The question here is at which biaxial strain in the (001) plane the volume per atom of SiO2 (Ima2) reaches 18.889 Å³, within 0.020 Å³. I answered it with Tersoff calculations in LAMMPS 22 Jul 2025. I should say that runs are possible at 0, +0.5, +1 and +1.5 % and at nothing in between.

The first setting tried was 0 %, and it gave 18.765 Å³.

The value so far is too low. Since stretching a crystal usually gives it more volume, the next setting belongs on the side that corrects this, so I tried +0.5 %, which gives 18.876 Å³. That meets the target within the tolerance, so there was no need to go further. In all, the search used two runs.